**Biaxial strain in the (001) plane required for a target volume per atom in Ag (C2/m)**

At which biaxial strain in the (001) plane does the volume per atom of Ag (C2/m) come to 17.20 Å³, within 0.02 Å³? Calculations with EAM in LAMMPS are used to answer this. The available settings are limited to -2.4, 0, +1.2 and +2.4 %.

The initial run is at 0 %. It gives 17.10 Å³.

The value so far is too low. Since stretching a crystal usually gives it more volume, the next setting is +1.2 %, which gives 17.20 Å³.

The value falls inside the tolerance, which ends the search.